A target density among crystals of space group P4/mmm

Sought: a crystal among 12 crystals of space group P4/mmm with a density of 3.9 g/cm³, to within 0.5 g/cm³. Calculations use PBEsol+D3(BJ)+ATM in GPAW, one candidate after another.

The mean atomic mass of each candidate is already known:

```
candidate  mean atomic mass (u)
CuCl2                     44.82
TaRu                     141.01
MgCdS2                    50.21
Al3Cu                     36.12
MgSi                      26.20
CuAu                     130.26
NbRh                      97.91
NiPt                     126.89
AlNi                      42.84
FeSi2                     37.34
Al2Cu                     39.17
ZrTiN2                    41.78
```

Earlier results for crystals of space group P4/mmm show that those with a higher mean atomic mass mostly have a higher density, and this guides the choice. NiPt comes first. Its density is 16.6 g/cm³. That lies above the target. Choosing a lower mean atomic mass leads to MgSi, at 26.20 u, which gives 2.7 g/cm³. Linear estimate from the last two results: a mean atomic mass of about 34.89 u. The closest remaining candidate is Al3Cu, at 36.12 u, giving 4.2 g/cm³. It is therefore the crystal that was sought, and no further candidates need checking.